This section searches 14 crystals of space group R3m that contain tellurium for one whose effective hole mass is 0.198 mₑ, within 0.010 mₑ. Each candidate is calculated separately with LDA in SIESTA 5.4.2. The minimum direct gap of each candidate, known from earlier calculations, is listed in the following table.

```
candidate   minimum direct gap (eV)
Mg6HgTe7                      1.112
Mg5TeSe2S2                    1.280
Y2Ni2SiTe                     0.748
Sc2Te2Se                      0.967
MgPbTeSe                      0.980
ZnInPTe                       0.516
Mg2ZnBeTe4                    1.923
ZnTe                          1.303
Al4TeSe2S                     1.337
ScSb3Te5S                     0.375
Zn5Te4Se                      0.816
MgHgTeSe                      0.338
ScGeBiTe4                     0.693
Zn5Te2SeS2                    0.347
```

Previous results for crystals of space group R3m that contain tellurium show minimum direct gap and effective hole mass rising together in most cases, those with a larger minimum direct gap having a larger effective hole mass. This was used to direct the search.

1. Starting with ScGeBiTe4, the calculated value is 0.168 mₑ.
2. The result lies below the target, so Zn5Te4Se, whose minimum direct gap is larger at 0.816 eV, is calculated next. It yields 0.200 mₑ.

As the result lies within the tolerance, the search ended with this crystal.